We look for a transverse speed of sound of 3.4 km/s, within 0.1 km/s, among 14 crystals that contain germanium, calculating one candidate at a time with PBEsol in the unnamed plane-wave code.

The mean atomic mass of every candidate is already known:

| candidate | mean atomic mass (u) |
|---|---|
| Cs4HfGeCl12 (R-3m) | 67 |
| GeTe (rock salt) | 100 |
| IrWGe2 (Heusler) | 130 |
| Si7Ge5 (P3m1) | 47 |
| Mg4SiGeSn2N8 (P1) | 34 |
| Ba2SiGeN4 (I-4) | 54 |
| Ag2HgGeSe4 (I-42m) | 101 |
| PdGe (Pnma) | 90 |
| GeO2 (P3_221) | 35 |
| Sc4Au4GeSn3 (P-43m) | 116 |
| FeCoRuGe (R-3m) | 72 |
| MoGeO2 (R-3m) | 50 |
| ZnGeP2 (P-4m2) | 50 |
| CdAg2GeSe2S2 (Fmm2) | 78 |

Earlier results show a rule for crystals that contain germanium: if the mean atomic mass is higher, the transverse speed of sound is mostly lower. The choice follows this rule.

1. Starting with Sc4Au4GeSn3, we get a transverse speed of sound of 2.3 km/s.
2. The result is below the target, so we move to a lower mean atomic mass. The crystal CdAg2GeSe2S2, at 78 u, gives 1.7 km/s.
3. The result for CdAg2GeSe2S2 moved away from the target, against the rule of thumb, so mean atomic mass is not all that counts. We continue the search. Since the value is too low, the next candidate has a lower mean atomic mass: Mg4SiGeSn2N8 with 34 u, giving 4.0 km/s.
4. Draw a straight line through the last two results: it reaches the target at a mean atomic mass of about 45 u. Among those left, Si7Ge5 with 47 u is nearest. Its result is 4.0 km/s.
5. Since the value is too high, the next candidate has a higher mean atomic mass: Cs4HfGeCl12 with 67 u, giving 1.3 km/s.
6. Too low. We pick a crystal with a lower mean atomic mass, MoGeO2 (50 u), and get 3.4 km/s.

That is close enough to the target of 3.4 km/s, so this crystal is the answer.